The question here is at which biaxial strain in the (001) plane the density of BaNb2SnO6 (P4/mmm) reaches 6.803 g/cm³, within 0.010 g/cm³. We answer it with PBEsol calculations in VASP. The available settings are -3, -2, -1 and 0 %, and no others can be run.

Our first run is at −3 %, with a result of 6.997 g/cm³.
Given that stretching a crystal usually lowers its density, and with the last value too high, the search moves on to −2 %. That run gives 6.904 g/cm³.
A straight line through the last two runs reaches the target at about −0.9 %. The nearest available setting is −1 %, which gives 6.809 g/cm³.
This falls inside the tolerance, so the search is finished.